Among 8 crystals of space group Pmma, one with a formation energy of −2.94 eV/atom, to within 0.10 eV/atom, is sought. Each candidate is calculated in turn with PBE+U in VASP.

The candidates and their known mean atomic masses are:

```
candidate   mean atomic mass (u)
Gd2Ga2Ni3                  90.00
GdCoSn4                   115.17
KV2InF10                   31.84
MnPdO3                     41.87
BaDyFe2O5                  54.61
RbInNi2F10                 36.26
GdMgIn3Pt                 120.18
RbCr3F10                   30.82
```

The choice among crystals of space group Pmma is guided by earlier results. Within crystals of space group Pmma, a higher mean atomic mass mostly comes with a higher formation energy.

1. First, BaDyFe2O5 is calculated: −2.60 eV/atom.
2. The result exceeds the target. RbInNi2F10, whose mean atomic mass is lower at 36.26 u, follows and gives −2.27 eV/atom.
3. Contrary to the rule, RbInNi2F10 leads away from the target. The mean atomic mass alone does not decide the outcome, and the search continues. Since the value is above the target, RbCr3F10 is chosen for its lower mean atomic mass of 30.82 u. Its result is −2.95 eV/atom.

This is the crystal sought. The search took three runs.